Using GPAW at the PBE level, I search 11 films that contain copper for a net spin moment per atom of 0.80 μB, with a tolerance of 0.04 μB, calculating one candidate at a time. All structures were relaxed with PBEsol prior to the calculations reported here. For each candidate, earlier calculations provide the density of states near the Fermi level, which I list below.

```
candidate	crystal structure	film	DOS within 0.2 eV of the Fermi level (states/eV per atom)
CoCu2(11-20)	CdI2 type	6.2 Å	0.81
CoCuAg2(110)	P4mm	5.8 Å	0.73
CuSnO2(100)	I4mm	7.7 Å	0.48
Co3CuPd2(11-20)	–	8 Å, Cu at the surface	1.03
CoCu(11-20)	–	7 Å, Co at the surface	1.02
Al2Co3Cu3(10-10)	R-3m	5.8 Å	0.88
Al2CoCu(110)	P4/mmm	4.0 Å	0.65
Ti4CuSi3(100)	–	13 Å, Cu at the surface	0.66
Mn3CuAs2(100)	–	7 Å, Cu at the surface	0.67
CoCu3(111)	Cu3Au type	8.2 Å	1.04
Al2CoCu3(11-20)	R-3m	5.8 Å	0.67
```

For films that contain copper, earlier results indicate that the net spin moment per atom is mostly larger where the density of states near the Fermi level is higher. This guides my choice.

For the first candidate, CuSnO2(100), the calculation gives 0.08 μB.

The value lies below the target, so I select CoCu2(11-20), with a higher density of states near the Fermi level of 0.81 states/eV per atom. I find 0.56 μB.

A straight line through the last two results puts the target at a density of states near the Fermi level of about 0.98 states/eV per atom. Of the remaining candidates, CoCu(11-20) (1.02 states/eV per atom) comes closest and gives 0.82 μB.

The value agrees with 0.80 μB within the tolerance, so this crystal is the answer to the search.